Using r2SCAN in GPAW, we work through 16 crystals of the CsCl type, one at a time, in search of a maximum zone-centre phonon frequency without LO shift of 67 cm⁻¹ within 8 cm⁻¹.

The following table shows the volume per atom of each candidate, taken from earlier calculations.

| candidate | volume per atom (Å³) |
|---|---|
| LiMg | 20.3 |
| AgW | 16.4 |
| SrTl | 33.6 |
| AlIr | 13.5 |
| SrMg | 37.1 |
| MgIn | 22.7 |
| ScAg | 19.9 |
| LaAg | 27.8 |
| MnCo | 11.5 |
| ZnAg | 15.5 |
| YAg | 23.8 |
| NiGe | 12.6 |
| InPb | 28.8 |
| VCo | 12.2 |
| AlRh | 13.4 |
| YHg | 25.5 |

For crystals of the CsCl type, earlier results link a larger volume per atom to a mostly lower maximum zone-centre phonon frequency without LO shift, and the search relies on this link. Our first calculation, for LaAg, gives a maximum zone-centre phonon frequency without LO shift of 96 cm⁻¹. To bring the result down, we take a crystal with a larger volume per atom, namely InPb at 28.8 Å³. Its result is 70 cm⁻¹. This crystal meets the target of 67 cm⁻¹, and the search stops.